This search looks for the pressure that gives ZrSi2GeO8 (C2/m) a mean nearest-neighbour distance of 1.8159 Å ± 0.0009 Å. The runs are made with PBEsol in GPAW. Runs are possible only at 0, 2, 4, 6 and 8 GPa.

At 4 GPa, the first calculation gives 1.8242 Å. So far the value is too high. It is known that pressure usually brings the atoms closer together. This points to 6 GPa as the next setting. The result is 1.8197 Å. The linear estimate from the last two runs is about 7.7 GPa. The next run uses the nearest available setting, 8 GPa, and gives 1.8154 Å. This lies within the tolerance. The search ends after three runs.